This entry tracks a search over share of O replaced by S for Na2O (antifluorite). The target is a density of 2.32 g/cm³ within 0.04 g/cm³, and each run uses PBEsol in VASP. Available settings for the runs: 0, 25, 75 and 100 %, and no others.

Run 1, at 100 %, comes out at 1.88 g/cm³. Undershoot on run one, taken at the limit of the settings. Moving inward to 75 %, the value is 1.99 g/cm³.

Fitting a straight line to the last pair of runs points to about 0 %. At 0 %, the nearest setting on offer, the result is 2.44 g/cm³. Drawing a straight line through the two latest results puts the target at about 20 %, so 25 % is used as the nearest available setting. Result: 2.25 g/cm³. Closing this search with no hit. Best result is 2.25 g/cm³ from 25 %. The target, 2.32 g/cm³, falls between the results for the adjacent settings 0 % and 25 %, and a straight line between them would reach it near 16 %.